Among 13 films that contain lithium, one with a surface energy of 1.983 J/m² within 0.050 J/m² is sought. The calculations use LDA in VASP 6.6.1, one candidate at a time. From earlier calculations, mean nearest-neighbour distance is already known for each candidate:

| candidate | crystal structure | film | mean nearest-neighbour distance (Å) |
|---|---|---|---|
| LiSi2N3(110) | Cmc2_1 | 13.7 Å | 1.74 |
| Li2ZrMoO6(11-20) | R-3 | 5.1 Å | 1.81 |
| LiNbO3(11-20) | R3c | 5.1 Å | 1.86 |
| Li3Zn2SbO6(010) | C2/m | 4.5 Å | 1.93 |
| LiZnSb(11-20) | P6_3mc | 4.3 Å | 2.58 |
| Li2CuO2(010) | Immm | 5.4 Å | 1.87 |
| LiSbSe2(010) | Cm | 11.2 Å | 2.60 |
| LiGaO2(11-20) | R-3m | 7.2 Å | 1.91 |
| LiCu2Sn(10-10) | P6_3/mmc | 10.9 Å | 2.44 |
| SrLiSb(010) | Pnma | 7.1 Å | 2.85 |
| Li2HfO3(100) | C2/m | 14.0 Å | 1.97 |
| LiAuSn2(10-10) | P-3m1 | 11.2 Å | 2.64 |
| LiAg3(100) | I4/mmm | 3.9 Å | 2.70 |

For films that contain lithium, earlier results indicate that surface energy mostly falls where mean nearest-neighbour distance is larger. The search uses this to pick candidates.

1. A first calculation on Li2ZrMoO6(11-20) yields 0.825 J/m².
2. Since the result is too low, LiSi2N3(110) is chosen next for its smaller mean nearest-neighbour distance of 1.74 Å, and it gives 1.992 J/m².

This crystal is the one that was looked for, and the search ends here.